# Exercise: searching crystals of space group P3m1 for a wanted volume per atom

Which crystal has a volume per atom of 27.0 Å³, within 0.7 Å³? There are 14 crystals of space group P3m1 to choose from. We calculate the volume per atom for one at a time, with PBE in CP2K 2026.2.

The table lists the known mean atomic mass of each candidate.

\begin{tabular}{lr}
\hline
candidate & mean atomic mass (u) \\
\hline
AuSn2SbS5 & 80 \\
LuYO3 & 62 \\
Si5Sn3C4 & 45 \\
AuSn2SbSe5 & 106 \\
Ga3Sb2P & 81 \\
Si4GeSnC2 & 41 \\
ZnCd2Se3 & 88 \\
CdHg2S3 & 102 \\
CaAl2GaAs & 48 \\
Cd3Te2Se & 112 \\
AuBO2 & 60 \\
HfMoSi & 101 \\
AuSn2SbTe5 & 133 \\
YGa3N4 & 44 \\
\hline
\end{tabular}

To choose, we look at earlier results for crystals of space group P3m1. There, a larger volume per atom mostly goes with a higher mean atomic mass.

The first candidate is Si5Sn3C4. Its volume per atom comes out as 16.7 Å³.

Too low. We move to a higher mean atomic mass and choose Ga3Sb2P (81 u). This gives 27.1 Å³.

This crystal meets the target of 27.0 Å³. We stop after two runs.